The question was which of 10 point defects in crystals that contain aluminium has a maximum gap near the Fermi level of 0.913 eV, to within 0.070 eV. I calculated the maximum gap near the Fermi level for one candidate at a time with r2SCAN in VASP 6.6.1. The table below gives the distance to the site's neighbours for each candidate, taken from earlier calculations.

| candidate | crystal structure | defect | mean distance to neighbours (Å) |
|---|---|---|---|
| Na2LiAlH6 | Fm-3m | Zn-doped, cell of 40 atoms | 1.8875 |
| AlInSbAs | P3m1 | Sn-doped, cell of 36 atoms | 2.7961 |
| Al5Ga3N8 | Cm | 12.5% C | 1.9861 |
| Al4Ga2Sb3As3 | Cm | 11.1% Se | 2.5755 |
| Al4C3 | R-3m | Ge-doped, cell of 28 atoms | 2.1366 |
| AlAgO2 | R-3m | Pb-doped, cell of 28 atoms | 2.2187 |
| Al5GaAs6 | Cm | Ge-doped, cell of 36 atoms | 2.4353 |
| Al2GaSb3 | I-4m2 | Se-doped, cell of 30 atoms | 2.6067 |
| AlGa2InAs4 | Pm | Hg-doped, cell of 32 atoms | 2.6197 |
| Al2BP3 | P3m1 | Si-doped, cell of 24 atoms | 2.2355 |

Past results for point defects in crystals that contain aluminium show the distance to the site's neighbours and maximum gap near the Fermi level moving in opposite directions for the most part, with a larger distance to the site's neighbours generally meaning a smaller maximum gap near the Fermi level. That shaped the order of the search. I started with Pb-doped AlAgO2, which came out at 1.072 eV. Since the result is above the target, I picked Ge-doped Al5GaAs6, whose distance to the site's neighbours is larger, at 2.4353 Å. It came out at 1.624 eV. The result for Ge-doped Al5GaAs6 moved away from the target, against the rule of thumb, so the distance to the site's neighbours is clearly not all that counts. Being above the target, this pointed towards a larger distance to the site's neighbours, so I took Hg-doped AlGa2InAs4 next, with a distance to the site's neighbours of 2.6197 Å, and got 0.479 eV. Drawing a straight line through the two latest results gives about 2.5498 Å for the distance to the site's neighbours. Al4Ga2Sb3As3 with 11.1% Se, at 2.5755 Å, is the nearest of the remaining crystals, and its result was 0.870 eV. So this is the crystal in question, and the search ended after four runs.